## Searching among crystals that contain lithium for a crystal with a chosen maximum zone-centre phonon frequency without LO shift

This search looks among 10 crystals that contain lithium for a maximum zone-centre phonon frequency without LO shift of 914.8 cm⁻¹ within 30.0 cm⁻¹. Each candidate is calculated in turn with MACE-MPA-0+D3(BJ) in MACE 0.3.16.

Earlier calculations already provide bulk modulus for all candidates, summarised in this table.

| candidate | structure | bulk modulus (GPa) |
|---|---|---|
| CsLiTa2O6 | Fm-3m | 183.9 |
| RbLiTa2O6 | Fm-3m | 190.1 |
| Li7Ag2N3 | R-3m | 71.4 |
| Li2TaSbO6 | R3 | 81.8 |
| LiInS2 | R-3m | 66.0 |
| CaLiGeHO4 | P2_1 | 81.6 |
| NaLiTa2O6 | Fm-3m | 194.5 |
| Li2AgCl3 | Immm | 41.8 |
| KLiTa2O6 | Cmmm | 136.2 |
| LiTa2AgO6 | Cmmm | 166.1 |

In earlier results for crystals that contain lithium, bulk modulus and maximum zone-centre phonon frequency without LO shift mostly rise together: a higher bulk modulus goes with a higher maximum zone-centre phonon frequency without LO shift. This guides the choice.

1. A first calculation on Li2AgCl3 yields 295.4 cm⁻¹.
2. The value lies below the target. A candidate with a higher bulk modulus is needed. KLiTa2O6, at 136.2 GPa, gives 905.7 cm⁻¹.

Here the result is within the tolerance around the target 914.8 cm⁻¹, so this is the crystal sought.